# Search over strain along [100] under uniaxial stress for a chosen mean nearest-neighbour distance of MnCoPt2 (Pmmm)

I want the strain along [100] under uniaxial stress at which MnCoPt2 (Pmmm) has a mean nearest-neighbour distance of 2.6344 Å, to within 0.0020 Å. The runs are PBEsol calculations in VASP. Runs are possible at -3.6, -2.4, -1.2 and 0 % only, so I have to work with those points.

At 0 % the first run gives 2.6383 Å.
Stretching a crystal usually moves its atoms apart. With the current value too high, that points me to -2.4 %, and the run there gives 2.6332 Å.
That is within the tolerance, so I stop here after two runs.
Interpolating between runs places exactly 2.6344 Å near -1.84 %.